Picking from films that contain magnesium by ionisation energy

I look for an ionisation energy of 5.59 eV, within 0.10 eV, among 12 films that contain magnesium. The calculations are done with SCAN in VASP, one crystal at a time. For the structures I relied on a prior relaxation with r2SCAN, a separate method from the one behind these numbers.

The table below lists the band gap of every candidate, taken from earlier calculations.

| candidate | crystal structure | film | band gap (eV) |
|---|---|---|---|
| MgCdTe2(11-20) | R3m | 11.4 Å | 2.11 |
| MgPbSe2(11-20) | R-3m | 8.1 Å | 2.03 |
| MgGeO2(001) | Pnma | 15.1 Å | 1.78 |
| MgTaNbO6(100) | P-42_1m | 9.5 Å | 3.22 |
| MgC2(001) | I4/mmm | 11.2 Å | 2.68 |
| MgSe(001) | rock salt | 5.4 Å | 3.03 |
| MgZn2Te3(11-20) | P3m1 | 8.7 Å | 2.38 |
| MgCd2S3(010) | Imm2 | 18.4 Å | 2.33 |
| MgGeP2(110) | I-42d | 8.2 Å | 1.23 |
| MgZnO2(001) | I4_1/amd | 10.6 Å | 1.92 |
| Mg2C(110) | antifluorite | 11.5 Å | 0.72 |
| MgTe(10-10) | wurtzite | 7.9 Å | 3.05 |

For films that contain magnesium, I know from earlier results that the ionisation energy mostly rises with the band gap. Where I need a higher ionisation energy, I pick a candidate whose band gap is larger.

1. My first choice is MgTaNbO6(100), with a result of 8.31 eV.
2. Too high, then. I move to MgGeP2(110), whose band gap is smaller at 1.23 eV, and get 5.60 eV.

The result lies within the tolerance of the target, which makes this the crystal I wanted.